For Co2NiRuSi8 (Cmmm), the goal is an in-plane stress of -2.624 GPa within 0.500 GPa, and PBEsol calculations in VASP are used to find the biaxial strain in the (001) plane that achieves it. Only the settings -2, -1, +1 and +2 % were available for the calculations, and any answer must be drawn from them.

The search opens with a run at +1 %, which gives 2.359 GPa.
The value so far was too high. Because more stretching needs more tensile stress, the next run used -2 %, which gave -6.121 GPa.
The straight line through the two latest points crosses the target at about -0.8 %, and the nearest available setting, -1 %, yields -2.900 GPa.
The result falls within the tolerance, which ends the search after three runs.